The task is to find the strain along [100] under uniaxial stress at which the band gap of ZrIn2F6 (C2/m) reaches 3.621 eV, to within 0.004 eV. Calculations with HISS in the unnamed plane-wave code are used to answer it. Relaxed structures from r2SCAN served as the starting point for these calculations. Runs are limited to -2, -1, 0, +1 and +2 %, and no intermediate settings are available.

The first run, at −1 %, gives 3.569 eV.

That is too low. To establish the direction, a second run at +1 % was made, giving 3.619 eV. That is close enough to the target, and the search stops at this point.